Among 11 crystals that contain tellurium, we looked for a crystal whose band gap came to 2.04 eV, to within 0.06 eV, running PBEsol+SOC in VASP for one candidate at a time. All the crystal structures had been relaxed beforehand with r2SCAN, and those were the structures the calculations used.

The table below gave the mean atomic mass of each candidate, known before the search started.

```
candidate           mean atomic mass (u)
Mg2TeSe (I-42d)                    63.80
MgZnTe2 (P3m1)                     86.22
PdPtTe4 (P-3m1)                   135.32
ZnBeTe2 (P3m1)                     82.40
ZrPdTe4 (P-3m1)                   118.01
TiPdTe4 (P-3m1)                   110.78
YAgTe2 (P3m1)                     112.99
Zn2GaAgTe4 (I-42m)                102.34
ZnCdTe2 (P3m1)                    108.25
HfPdTe4 (P-3m1)                   132.55
Mn2GaAgTe4 (I-42m)                 99.73
```

The choice was guided by earlier results for crystals that contain tellurium, where those with a higher mean atomic mass mostly had a smaller band gap.

We picked ZrPdTe4 to start with, and it came out at 0.00 eV. The value was too low. Next came Mg2TeSe, a crystal with a lower mean atomic mass (63.80 u), and it gave 2.04 eV. So this crystal was the one, and the search ended.